The task is to find which of 13 crystals of space group P3m1 comes to a volume per atom of 16.362 Å³, allowing 0.700 Å³. The candidates are calculated with vdW-DF-cx in SIESTA, one at a time. The following table gives the mean atomic mass of all candidates, which is known beforehand.

\begin{tabular}{lr}
\hline
candidate & mean atomic mass (u) \\
\hline
HfMo2CN2 & 68 \\
TiMo4Te6Se4 & 101 \\
TiTa2Sn2Se10 & 96 \\
MgZn3S4 & 44 \\
ScGe2SbTe5 & 106 \\
Mg3Zn2CdSe6 & 66 \\
Ga3InSe3S & 74 \\
MgZn3Te4 & 91 \\
SiC & 20 \\
GePb4C3 & 117 \\
ScGa2N3 & 38 \\
GeSn4C & 93 \\
MgZn3Se4 & 67 \\
\hline
\end{tabular}

Among crystals of space group P3m1, a higher mean atomic mass has mostly been found together with a larger volume per atom in earlier results, so this helped decide which candidate to try next.

1. For the first candidate, Mg3Zn2CdSe6, the calculated volume per atom is 25.630 Å³.
2. Since the result is above the target, a crystal with a lower mean atomic mass is chosen next. This is SiC, whose mean atomic mass is 20 u, and it gives 10.710 Å³.
3. The last two results give a straight line. The target lies at a mean atomic mass of about 37 u. Of the candidates left, ScGa2N3 is closest (38 u). It gives 12.591 Å³.
4. The value is too low. The next choice is therefore MgZn3S4, which has a higher mean atomic mass of 44 u, and its result is 20.875 Å³.

At this point the search has to end. The results so far, read together with the rule we followed, point to a mean atomic mass somewhere between 38 u and 44 u, but there is no candidate left to try in that interval. Of the four runs, the one for ScGa2N3 came nearest, giving 12.591 Å³.